### A screen of films that contain rhodium for a chosen density of states near the Fermi level

Among 13 films that contain rhodium, one with a density of states near the Fermi level of 0.70 states/eV per atom, within 0.05 states/eV per atom, was searched for by calculating candidates one by one with PBE in GPAW.

For each candidate, the table below lists the mean nearest-neighbour distance from earlier calculations.

```
candidate,crystal structure,film,mean nearest-neighbour distance (Å)
Rh3Ge2As(100),–,"9 Å, As at the surface",2.45
LaRhSi3(100),I4mm,6.4 Å,2.55
PtRh(111),–,"9 Å, Rh at the surface",2.73
ZnRhIrGe(110),F-43m,4.3 Å,2.58
RhPb2(101),I4/mcm,6.7 Å,2.78
RhSi(001),P2_1/c,5.1 Å,2.41
AlRh(110),CsCl type,10.6 Å,2.56
Rh2Ir(11-20),CdI2 type,6.8 Å,2.61
RhGe(001),Pnma,9.7 Å,2.47
FeRh2(001),–,"12 Å, Fe at the surface",2.63
RhRu(001),C2/m,9.2 Å,2.62
SrRh2Ge2(101),I4/mmm,7.9 Å,2.57
Rh3SiGe2(100),–,"9 Å, Si at the surface",2.42
```

In earlier results for films that contain rhodium, those with a larger mean nearest-neighbour distance were mostly found to have a higher density of states near the Fermi level, and the candidates were selected accordingly.

The first candidate, Rh2Ir(11-20), gives a density of states near the Fermi level of 1.74 states/eV per atom.

With the value above the target, we turned to RhSi(001), whose mean nearest-neighbour distance is smaller at 2.41 Å, giving 0.46 states/eV per atom.

Assuming a linear relation between the last two points, the target corresponds to a mean nearest-neighbour distance of roughly 2.45 Å. Among the candidates left, Rh3Ge2As(100) is closest at 2.45 Å, and it yields 0.62 states/eV per atom.

From the last two results, a straight line meets the target at a mean nearest-neighbour distance of roughly 2.47 Å. Among those left, RhGe(001) is nearest with 2.47 Å, and its result is 0.54 states/eV per atom.

For RhGe(001), the value departs from the target despite the rule of thumb, showing that the mean nearest-neighbour distance is not all that matters. We proceeded with the search. Being too low, the value calls for a larger mean nearest-neighbour distance. For LaRhSi3(100), with 2.55 Å, the result is 0.43 states/eV per atom.

The result for LaRhSi3(100) moved away from the target, contrary to the rule of thumb, so the mean nearest-neighbour distance is evidently not the only factor. The search continues. With the value below the target, we turned to ZnRhIrGe(110), whose mean nearest-neighbour distance is larger at 2.58 Å, giving 0.67 states/eV per atom.

No other candidates were needed, because this crystal meets the target of 0.70 states/eV per atom within the tolerance.